This section identifies which of 11 crystals of space group Pbca has a minimum direct gap of 2.8 eV, within 0.2 eV. We calculated candidates one by one with r2SCAN in the unnamed plane-wave code.

Earlier calculations provide the volume per atom for all candidates. The table lists them.

| candidate | volume per atom (Å³) |
|---|---|
| GeO2 | 9.7 |
| ZnAs | 19.4 |
| SiO2 | 8.0 |
| CdAs | 24.0 |
| ZrO2 | 13.4 |
| CdSb | 29.4 |
| SnO2 | 12.6 |
| LaTaO4 | 13.9 |
| ZnSb | 24.4 |
| TiO2 | 10.7 |
| In2O3 | 12.5 |

Among crystals of space group Pbca, a larger volume per atom mostly goes with a smaller minimum direct gap, according to earlier results. This trend guided the search.

For SiO2, the first candidate, the minimum direct gap is 6.9 eV. The result exceeds the target. CdAs, with its larger volume per atom of 24.0 Å³, gives 0.6 eV. A straight line through the last two results points to a volume per atom near 18.4 Å³. The nearest candidate left is ZnAs (19.4 Å³), and it gives 1.0 eV. The result falls short of the target. SnO2, with its smaller volume per atom of 12.6 Å³, gives 2.0 eV. To raise the result, we chose GeO2, whose volume per atom is smaller (9.7 Å³). This gives 2.9 eV. It is therefore the crystal we were looking for. The search took five runs.